Finding the biaxial strain in the (0001) plane at which ScAlGaInO6 (R3) reaches a target minimum direct gap

At what biaxial strain in the (0001) plane does ScAlGaInO6 (R3) reach a minimum direct gap of 2.81 eV, within 0.05 eV? Calculations with PBEsol in ABINIT 10.8.3 can answer that, as follows. Runs can be set up at -3, -1.5, 0, +1.5 and +3 %, but not at any setting other than these.

I started at -3 %, which gives 3.29 eV. At an end of the range, the first value was too high. There is nothing further out to try, so the search steps inward to 0 %, where the value is 3.10 eV. Fitting a straight line to the last two runs gives roughly +4.6 %. Taking the nearest available setting, +3 %, the result is 2.71 eV. The results at 0 % and +3 % bracket the target. A run at +1.5 %, in between, gives 2.97 eV. The search ends without a match. Settings +1.5 % and +3 % are neighbours, and their results bracket 2.81 eV, yet both fall outside the tolerance. Of the two, +3 % comes closest at 2.71 eV. Interpolating linearly between them puts the target at roughly +2.4 %.

The full list of runs, in the order they were carried out, is below.

| strain (%) | minimum direct gap (eV) |
|---|---|
| -3 | 3.29 |
| 0 | 3.10 |
| 3 | 2.71 |
| 1.5 | 2.97 |